# Finding the thickness of a film with (110) faces that gives YCu (CsCl type) a chosen density of states near the Fermi level

Using PBE in CP2K, we look for the thickness of a film with (110) faces that brings the density of states near the Fermi level of YCu (CsCl type) to 0.75 states/eV per atom, within 0.02 states/eV per atom. The calculations start from crystal structures that PBEsol has already relaxed. The answer has to come from a fixed set of settings, because runs are possible only at 4.8, 7.3, 9.7 and 12.1 Å.

Our first setting is 9.7 Å. It gives 0.83 states/eV per atom.
The result is above the target. To find the direction, we run at 7.3 Å as well, and obtain 0.86 states/eV per atom.
The last step goes the wrong way, so we try 12.1 Å, on the other side. It gives 0.74 states/eV per atom.
With this value inside the tolerance, the search is complete after three runs.